The task is to find the share of I replaced by Cl at which the longitudinal speed of sound of CuI (zinc blende) reaches 3.640 km/s, within 0.020 km/s. We answer this with PET-OMAD-S calculations in UPET. The settings we are able to run are 0, 25, 50 and 75 %, and no others.

Starting at 0 %, we obtain 3.398 km/s. The first run, at the outermost setting, gave a value that is too low. With that, the search can only move in one direction. Next comes 25 %, with a result of 3.539 km/s. Drawing a straight line through the last two results, the target lies near 43 %. The nearest available setting, 50 %, gives 3.650 km/s. This value is close enough to the target, and we stop after three runs.